A search of crystals of space group P-4m2 for a given mean nearest-neighbour distance

Out of 11 crystals of space group P-4m2 we seek one whose mean nearest-neighbour distance is 2.93 Å to within 0.03 Å, computing the mean nearest-neighbour distance for one candidate at a time with SevenNet-0+D3(BJ) in SevenNet 0.13.0.

Known values of the mean atomic mass for the candidates are as follows.

| candidate | mean atomic mass (u) |
|---|---|
| Zr3GeO8 | 39.5 |
| Ba2Sr4SnPbO2 | 98.3 |
| AlInBi2 | 139.9 |
| Zr3HfO8 | 48.3 |
| GaBSb2 | 81.0 |
| LaGdPt2Bi2 | 184.0 |
| CuAgCl2 | 60.6 |
| MgMnSe2 | 59.3 |
| MgMnTe2 | 83.6 |
| Ga4BiSb3 | 106.6 |
| NbAlO4 | 30.6 |

For crystals of space group P-4m2, earlier results suggest that the mean atomic mass and the mean nearest-neighbour distance mostly rise together. Candidates with a higher mean atomic mass are therefore expected to have a larger mean nearest-neighbour distance. Ba2Sr4SnPbO2 is calculated first, and its mean nearest-neighbour distance is 2.83 Å. The value is too low. We move to a higher mean atomic mass and take AlInBi2 (139.9 u), which gives 2.82 Å. The rule of thumb fails for AlInBi2, whose result moved away from the target. The mean atomic mass is not all that counts, and further candidates are tried. Since the value is too low, the next crystal should have a higher mean atomic mass. The choice is LaGdPt2Bi2, at 184.0 u, and it yields 2.92 Å. This value satisfies the tolerance, and the search among the crystals stops with this one.